### Searching crystals of space group R3m for a chosen longitudinal speed of sound

To find which of 14 crystals of space group R3m reaches a longitudinal speed of sound of 5.834 km/s, to within 0.100 km/s, the candidates go through PET-OMat-S calculations in UPET one at a time. We already have the mean atomic mass of each crystal, as listed here.

\begin{tabular}{lr}
\hline
candidate & mean atomic mass (u) \\
\hline
Al2Ga3As2P3 & 51 \\
AlIn4As3P2 & 77 \\
Ga3B2P5 & 39 \\
Mo3N2 & 63 \\
BeHgS2 & 68 \\
TiTaC & 80 \\
Zr2Hf3CN4 & 79 \\
Mn2NiAgSb2 & 87 \\
Cd5Hg2TeS6 & 92 \\
Ga3In4Sb7 & 109 \\
AlIn2As2P5 & 56 \\
Al2B3Sb5 & 70 \\
Ti3Mo2C2N3 & 40 \\
Al3GaSbAs3 & 62 \\
\hline
\end{tabular}

Earlier results for crystals of space group R3m show that those with a higher mean atomic mass mostly have a lower longitudinal speed of sound. This guides the choice of the next candidate. The first candidate is AlIn2As2P5, with a longitudinal speed of sound of 4.567 km/s. The value is below the target, so the next choice is Ga3B2P5, with a lower mean atomic mass of 39 u, and it gives 6.979 km/s. The last two results, taken along a straight line, suggest a mean atomic mass of about 47 u. Among the remaining candidates, Al2Ga3As2P3 with 51 u lies closest. Its result is 5.830 km/s. This is the crystal the search was looking for, found after three runs.